**Selection among crystals with the wurtzite structure by band gap**

A crystal with a band gap of 2.045 eV within 0.200 eV is sought among 15 crystals with the wurtzite structure. The calculations, performed one candidate at a time, employ r2SCAN+D3(BJ) in GPAW.

Previously calculated values of the mean nearest-neighbour distance are available for all candidates and are reported in the table that follows.

| candidate | mean nearest-neighbour distance (Å) |
|---|---|
| HgTe | 2.831 |
| AlAs | 2.448 |
| ZnTe | 2.622 |
| ZnS | 2.317 |
| InP | 2.541 |
| AlP | 2.362 |
| MgO | 1.966 |
| HgBr | 2.789 |
| SiC | 1.881 |
| MgTe | 2.782 |
| GeC | 1.971 |
| BN | 1.556 |
| HgI | 2.962 |
| BP | 1.952 |
| AlSb | 2.657 |

As earlier results for crystals with the wurtzite structure show, candidates whose mean nearest-neighbour distance is larger usually have a band gap that is smaller. The search is steered by this trend.

We begin with HgI, for which the band gap comes out as 0.000 eV. With the result too low, AlAs is selected for its smaller mean nearest-neighbour distance (2.448 Å). Its calculated value is 2.126 eV. Its result meets the target of 2.045 eV, so this is the crystal that was looked for.